### Biaxial strain in the (001) plane as a route to a target density in Ga3InAs2N2 (Pm)

This search looks for the biaxial strain in the (001) plane at which the density of Ga3InAs2N2 (Pm) equals 5.847 g/cm³, to within 0.008 g/cm³. All runs are done with PET-MAD-S 1.6 in UPET. A run can be set up at 0, +0.75, +1.5 and +2.25 %, but not at any other setting.

A first run at 0 % gives 5.952 g/cm³. The current result is too high, and stretching a crystal usually lowers its density. The search therefore continues with +1.5 %, which gives 5.844 g/cm³. This is within the tolerance, and the search ends after two runs.